# Which of the films with (11-20) faces has the ionisation energy we need

Which of these 12 films with (11-20) faces has an ionisation energy of 5.938 eV, to within 0.100 eV? We work through them one at a time with PBE0 in the unnamed plane-wave code. We did not relax the structures again here. They come from an earlier relaxation with PBE. Before starting, it helps to have the band gap of each candidate at hand. These values come from earlier calculations:

| candidate | crystal structure | film | band gap (eV) |
|---|---|---|---|
| Sc2SeC(11-20) | R3m | 9.5 Å | 2.175 |
| Cd3Hg2SeS4(11-20) | R3m | 8.5 Å | 2.649 |
| Ga2InAs2P(11-20) | P3m1 | 8.2 Å | 2.489 |
| In2CS(11-20) | R3m | 9.6 Å | 1.480 |
| Ga3InSb4(11-20) | R3m | 11.2 Å | 1.613 |
| MgTiO3(11-20) | R-3 | 10.2 Å | 5.268 |
| Ga5As2P3(11-20) | R3m | 7.9 Å | 2.510 |
| MgAlInO4(11-20) | R3m | 8.3 Å | 3.994 |
| Si5Sn(11-20) | P3m1 | 8.0 Å, H-capped | 2.482 |
| In4P3N(11-20) | R3m | 10.2 Å | 1.759 |
| Ga4SbAsP2(11-20) | R3m | 10.2 Å | 1.898 |
| KYF4(11-20) | R-3m | 4.0 Å | 9.120 |

Earlier results tell us that for films with (11-20) faces, the ionisation energy is mostly higher when the band gap is larger. That guides the choice here.

First up is MgAlInO4(11-20), with a result of 7.068 eV.

That is too high, so next we take a crystal with a smaller band gap: Si5Sn(11-20), whose band gap is 2.482 eV. It gives 5.437 eV.

From the two latest results, a straight line gives a band gap of roughly 2.946 eV. Among those left, Cd3Hg2SeS4(11-20) is nearest with 2.649 eV, and its result is 6.707 eV.

To bring the value down we choose a smaller band gap: Ga2InAs2P(11-20) has 2.489 eV and gives 5.816 eV.

That is too low, so next we take a crystal with a larger band gap: Ga5As2P3(11-20), whose band gap is 2.510 eV. It gives 5.972 eV.

That is close enough to 5.938 eV, and this crystal is the one we were after.